### A crystal with a specified transverse speed of sound from among elemental crystals

To find a crystal among 10 elemental crystals with a transverse speed of sound of 5.47 km/s (within 0.09 km/s), candidates were calculated one after another at the r2SCAN level using VASP 6.6.1.

From earlier calculations, the mean nearest-neighbour distance is available for all candidates. These values are listed below.

| candidate | structure | mean nearest-neighbour distance (Å) |
|---|---|---|
| Ir | fcc | 2.72 |
| Mn | fcc | 2.45 |
| Te | R-3 | 2.84 |
| Y | fcc | 3.61 |
| As | bcc | 2.90 |
| Nb | Fd-3m | 2.86 |
| Ge | P4_32_12 | 2.49 |
| Si | diamond | 2.36 |
| Sb | bcc | 3.27 |
| Ag | fcc | 2.90 |

In earlier results for elemental crystals, crystals with a larger mean nearest-neighbour distance mostly had a lower transverse speed of sound, which guides the selection here.

For the first candidate, Nb, the calculation gives 2.43 km/s.

Being too low, this led us to a candidate with a smaller mean nearest-neighbour distance, namely Si (2.36 Å), for which the calculation gives 5.47 km/s.

The target of 5.47 km/s is met by Si, with 5.47 km/s, after two runs.